We look for the strain along [1-100] under uniaxial stress at which GaN (wurtzite) has a density of 6.16 g/cm³. A deviation of up to 0.01 g/cm³ is accepted. Each run is an r2SCAN calculation with VASP 6.6.1. Runs can be done at -2.4, -1.2, 0, +1.2 and +2.4 % and nowhere else. Any answer has to come from one of these settings.

Starting point: 0 %. This gives 6.08 g/cm³.

The search stands at a value that is too low. It is known that stretching a crystal usually lowers its density. Following that, the next setting is -2.4 %. It gives 6.16 g/cm³. That is close enough to 6.16 g/cm³. We stop after two runs.